Task: which of 13 crystals that contain gallium has a bulk modulus of 140.6 GPa, within 5.0 GPa? We calculate the bulk modulus with PET-OMAD-S in UPET 0.3.1, one candidate at a time.

The table below shows the formation energy for each candidate. These values come from earlier calculations.

| candidate | structure | formation energy (eV/atom) |
|---|---|---|
| AlGa3P3N | R3m | −0.402 |
| GaCu6Si | Pmm2 | −0.132 |
| Sc3Ta3Ga2N2 | Amm2 | −0.967 |
| LuYGaN3 | P3m1 | −1.166 |
| Al2GaBN4 | P3m1 | −0.987 |
| CaLi3GaTe4 | P-43m | −0.728 |
| Ga3Sb2As | I-4m2 | −0.168 |
| Ga2In4Sb5P | P3m1 | −0.082 |
| AlGa3Sb2N2 | Pmm2 | −0.064 |
| Al3Ga2As5 | R3m | −0.382 |
| Sc5GaN6 | P-6m2 | −1.667 |
| NbGaTe2 | P-3m1 | −0.200 |
| Ga4SbAs2P | R3m | −0.251 |

Among crystals that contain gallium, the bulk modulus is mostly lower where the formation energy is higher. This is known from earlier results. We choose candidates with it in mind.

We start with AlGa3Sb2N2. Its bulk modulus comes out as 75.6 GPa.

This falls short. We try CaLi3GaTe4, with a lower formation energy of −0.728 eV/atom. It gives 33.3 GPa.

For CaLi3GaTe4, the value went the wrong way. The rule of thumb does not hold here. The formation energy is not the only factor. The search goes on. We are below the target and move to a lower formation energy: LuYGaN3, at −1.166 eV/atom, yields 179.4 GPa.

A linear estimate from the last two results gives a formation energy of about −1.050 eV/atom. Among the crystals left, Al2GaBN4 is nearest, at −0.987 eV/atom. It gives 213.4 GPa.

The result for Al2GaBN4 moved away from the target. This goes against the rule of thumb. So the formation energy is not all that counts. We continue the search. Since the result is too high, I moved to Sc3Ta3Ga2N2, whose formation energy is higher at −0.967 eV/atom. The result is 144.3 GPa.

The search ends here, after five runs. This is the crystal we looked for.